We want the thickness of a film with (10-10) faces at which CdSe (wurtzite) has a minimum direct gap of 1.32 eV, give or take 0.04 eV. I used PBEsol in VASP 6.6.1 to find it. The runs are limited to 3.7, 7.5, 11.2 and 14.9 Å.

Starting at 3.7 Å, I got 1.73 eV. Since the first run already used a setting at the end of the range, there was nowhere to go but back. Its value had been too high. I moved to 11.2 Å. That run gives 1.14 eV. The target is bracketed by 3.7 Å and 11.2 Å. A run at 7.5 Å, between the two, gives 1.32 eV. That result meets the target within the tolerance. No further runs are needed.

Below are all the runs I just described, in the order they were made.

```
thickness (Å)	minimum direct gap (eV)
3.7	1.73
11.2	1.14
7.5	1.32
```